This brief searches 11 magnesium-doped crystals that contain phosphorus for a change in volume per atom of 0.865 % within 0.070 %. Candidates are calculated one by one with GFN1-xTB in tblite. Earlier calculations give the following distance to the site's neighbours for each candidate.

```
candidate    crystal structure                                                                defect  mean distance to neighbours (Å)
Al2InP3                   P3m1                                            Mg-doped, cell of 24 atoms                            2.497
Al2GaInAsP3                 Cm                                            Mg-doped, cell of 48 atoms                            2.483
AlGa2In2P5                  Cm                                            Mg-doped, cell of 30 atoms                            2.485
AlGa2As2P                   Pm                                            Mg-doped, cell of 24 atoms                            2.502
AlIn2AsP2                 P3m1                                            Mg-doped, cell of 24 atoms                            2.530
Al2GaAsP2                 Imm2                                            Mg-doped, cell of 30 atoms                            2.508
Al4AsP3                   Amm2   Mg-doped, −1.2% biaxial strain in the (001) plane, cell of 32 atoms                            2.489
AlInAsP                    R3m  Mg-doped, −1.5% biaxial strain in the (0001) plane, cell of 28 atoms                            2.489
Al4Ga2As3P3               P3m1                                            Mg-doped, cell of 48 atoms                            2.496
GaIn2P3                   P3m1                                            Mg-doped, cell of 24 atoms                            2.470
AlInP2                   P-4m2                                            Mg-doped, cell of 32 atoms                            2.524
```

Among magnesium-doped crystals that contain phosphorus, a larger distance to the site's neighbours has mostly gone with a larger change in volume per atom in earlier results. The choice follows this.

Candidate one is Mg-doped AlIn2AsP2: 0.994 %. Above target. Next is Mg-doped AlInP2, whose distance to the site's neighbours is smaller, at 2.524 Å. It returns 0.877 %. The search ends with this crystal, which meets the target after two runs.